We searched for the biaxial strain in the (001) plane at which the density of CsCl (CsCl type) equals 3.873 g/cm³ to within 0.010 g/cm³. All runs used AM05 as implemented in SIESTA. Runs can be performed at -1.5, -0.75, 0, +0.75 and +1.5 %, and at no other setting.

At 0 %, the first calculation gave 3.974 g/cm³. So far the result is too high. It is known that stretching a crystal usually lowers its density. The search therefore moves to +1.5 %. There the value is 3.879 g/cm³. This meets the tolerance. In total, the search required two runs.